The aim is to find, among 8 crystals of space group R-3m, a crystal with a band gap of 0.987 eV within 0.080 eV. Candidates are calculated one after another with HSE06 in VASP. These calculations start from structures that had already been relaxed with r2SCAN+rVV10.

Each candidate is listed here with its mean atomic mass, which needs no new calculation.

| candidate | mean atomic mass (u) |
|---|---|
| GeBi2Te4 | 143 |
| PbBi2Te4 | 162 |
| AlS | 30 |
| BS | 21 |
| GaS | 51 |
| NiCl2 | 43 |
| InS | 73 |
| AlSiTe | 61 |

Within crystals of space group R-3m, those with a higher mean atomic mass have mostly shown a smaller band gap in earlier results, and this guides the search.

For BS, the first candidate, the calculated band gap is 2.965 eV.

This is too high, so a crystal with a higher mean atomic mass is tried next: PbBi2Te4, whose mean atomic mass is 162 u. It gives 0.973 eV.

This crystal meets the target within the tolerance, which ends the search after two runs.